The task is to find the biaxial strain in the (010) plane that brings the volume per atom of Sn2TeS (Pm) to 28.68 Å³, within 0.06 Å³. Calculations with PBEsol in GPAW 26.7.0 answer it. We restrict the search to -1.5, -0.75, 0, +0.75 and +1.5 %, since the setup allows runs at these settings only.

We start at 0 % and get 29.00 Å³.

The last run leaves the value too high. It is known that stretching a crystal usually gives it more volume. Accordingly, the next run takes -0.75 %, giving 28.70 Å³. That meets the tolerance, and the search for 28.68 Å³ ends here.